Which of 11 crystals that contain arsenic has a Young's modulus of 158 GPa within 4 GPa? Candidates calculated in turn with MACE-MPA-0 using MACE. From earlier calculations, volume per atom is already available for each candidate:

| candidate | structure | volume per atom (Å³) |
|---|---|---|
| Al3Ga3As2P4 | Cm | 21.8 |
| AlGa4As5 | Imm2 | 23.6 |
| Zn3As2O8 | C2/c | 15.1 |
| Al5InAs3P3 | Cm | 22.8 |
| Ga6In2SbAsP6 | P1 | 23.6 |
| Al2Ga2In2SbAs5 | C2 | 26.5 |
| AlGa2As2N | P3m1 | 18.8 |
| ScNi6AsP3 | P-6m2 | 12.4 |
| Ba2NbAsO6 | P4/mmm | 14.7 |
| HgSiAsN | P3m1 | 19.3 |
| BiSb6As | R3m | 31.9 |

Previous results for crystals that contain arsenic: larger volume per atom, mostly lower Young's modulus. Used to order the candidates.

Began with AlGa2As2N, which gives 88 GPa. This is too low, so the next candidate has a smaller volume per atom: ScNi6AsP3, with 12.4 Å³. It gives 156 GPa. This is the crystal sought. Search closed.